## Searching lead-doped crystals for a chosen substitution energy

The task is to pick from 11 lead-doped crystals the one whose substitution energy is -0.93 eV, to within 0.20 eV. Each candidate in turn is calculated with PET-MAD-S 1.6+D3(BJ), using UPET.

The table below shows the distance to the site's neighbours of each candidate, as found in earlier calculations.

```
candidate,crystal structure,defect,mean distance to neighbours (Å)
YNbO4,P2/c,"Pb-doped, cell of 24 atoms",2.3947
As2Te3,C2/m,"Pb-doped, cell of 30 atoms",3.1131
SbI3,R-3,"Pb-doped, cell of 32 atoms",3.1843
Ga5SbAs4,R3m,"Pb-doped, cell of 30 atoms",2.6910
Al2Ga3InN6,Pm,"Pb-doped, cell of 24 atoms",2.1522
Al8Se7S,Cm,"Pb-doped, cell of 32 atoms",2.7310
GaSb,zinc blende,"Pb-doped, cell of 32 atoms",2.8834
RuSb2,Pnnm,"Pb-doped, cell of 24 atoms",2.9119
Bi2Sb2Te5Se,P-1,"Pb-doped, cell of 30 atoms",3.1547
GaAs,zinc blende,"Pb-doped, cell of 32 atoms",2.6632
Ga3AgAs2Se2,P-4m2,"Pb-doped, cell of 32 atoms",2.7574
```

Among lead-doped crystals, those with a larger distance to the site's neighbours mostly have a lower substitution energy, according to earlier results. The search follows this.

1. We start with Pb-doped GaSb, which gives 1.10 eV.
2. The result exceeds the target, so a larger distance to the site's neighbours is needed. Pb-doped As2Te3 has 3.1131 Å and gives -0.58 eV.
3. With a straight line through the last two results, we expect the target near a distance to the site's neighbours of 3.1610 Å. We take Pb-doped Bi2Sb2Te5Se (3.1547 Å) and get -0.28 eV.
4. The result for Pb-doped Bi2Sb2Te5Se went the wrong way. The distance to the site's neighbours does not fully control the result. The search continues. We need to come down, so we choose Pb-doped SbI3, whose distance to the site's neighbours is larger, at 3.1843 Å. This gives -0.90 eV.

The target was -0.93 eV, and this crystal meets it. We stop after four runs.